**Which of the films with (11-20) faces reaches the wanted surface energy**

Task: among 10 films with (11-20) faces, find one whose surface energy is 1.0 J/m², within 0.1 J/m². The surface energy comes from r2SCAN calculations in VASP, done one at a time. The mean nearest-neighbour distance of each candidate is known from earlier calculations:

```
candidate         crystal structure    film  mean nearest-neighbour distance (Å)
KInS2(11-20)                   R-3m   3.9 Å                                2.675
K4HgP2(11-20)                  R-3m  14.0 Å                                2.864
MgGeN2(11-20)                   R3m   8.0 Å                                1.853
Al2GaSb3(11-20)                P3m1   4.3 Å                                2.613
MgBeHgS3(11-20)                P3m1   3.9 Å                                2.202
Al3GaInP5(11-20)                R3m   5.9 Å                                2.352
ZnHgSe2(11-20)                  R3m   6.2 Å                                2.465
SrAl2GaAs(11-20)               P3m1   6.4 Å                                2.657
Si2GeSnC2(11-20)               P3m1   5.2 Å                                1.951
MgTe(11-20)                wurtzite  13.8 Å                                2.756
```

Previous results for films with (11-20) faces suggest a link: a larger mean nearest-neighbour distance mostly comes with a lower surface energy. The choice of candidates follows this. MgGeN2(11-20) is calculated first. The result is 1.3 J/m². Since the value is too high, Si2GeSnC2(11-20) is chosen next for its larger mean nearest-neighbour distance, 1.951 Å. It gives 1.0 J/m². That matches the target of 1.0 J/m², so this is the crystal sought. The search stops here.